A basal-plane thermal expansion coefficient at 300 K of 13.05 ×10⁻⁶/K, within 0.90 ×10⁻⁶/K, is sought among 10 crystals that contain caesium. For this purpose, the candidates are calculated individually with VASP at the PBEsol level.

Values of formation energy from earlier calculations are given below for all candidates.

| candidate | formation energy (eV/atom) |
|---|---|
| CsYTe2 (R-3m) | -1.3999 |
| Cs2PtC2 (P-3m1) | -0.0514 |
| CsInSe2 (I4/mcm) | -0.8985 |
| CsLuS2 (R-3m) | -1.8422 |
| CsLaS2 (R-3m) | -1.9081 |
| CsBiS2 (R-3m) | -0.8079 |
| CsLiSe (P4/nmm) | -1.2107 |
| CsYS2 (R-3m) | -1.9020 |
| Cs2HgSnTe4 (I-42m) | -0.5736 |
| Cs2HgO2 (I4/mmm) | -1.0911 |

For crystals that contain caesium, a higher formation energy has been found in earlier results to go mostly with a larger basal-plane thermal expansion coefficient at 300 K, and the selection was guided accordingly.

A first calculation is performed for Cs2PtC2 and yields a basal-plane thermal expansion coefficient at 300 K of 34.67 ×10⁻⁶/K. This result is too high, so a crystal with a lower formation energy is taken next: Cs2HgO2, with a formation energy of -1.0911 eV/atom. It gives 45.30 ×10⁻⁶/K. For Cs2HgO2, the deviation from the target increased rather than decreased, indicating that the formation energy does not fully account for the result. The search proceeds nonetheless. Since the value is too high, the search moves to a lower formation energy. For CsYS2, with -1.9020 eV/atom, 12.97 ×10⁻⁶/K is obtained. This is within the tolerance of the target, 13.05 ×10⁻⁶/K, and this crystal is therefore identified as the one sought. The search ended after three runs.